The pressure at which the elastic constant C44 of HfB2 (P6/mmm) comes to 295.57 GPa, within 2.00 GPa, is sought. Calculations were performed with PBEsol in VASP. No settings other than 0, 2.5, 5 and 10 GPa were considered in the calculations.

A first run is made at 0 GPa. It gives 278.55 GPa. A value that was too low was obtained in the first run, which used one of the two extreme settings. The remaining candidates all lay on one side, and 2.5 GPa was taken next. The result was 286.57 GPa. A linear estimate through the last two results gives about 5.3 GPa. The closest available setting, 5 GPa, is used next and yields 294.47 GPa. The deviation from the target is within the tolerance. The search was therefore closed.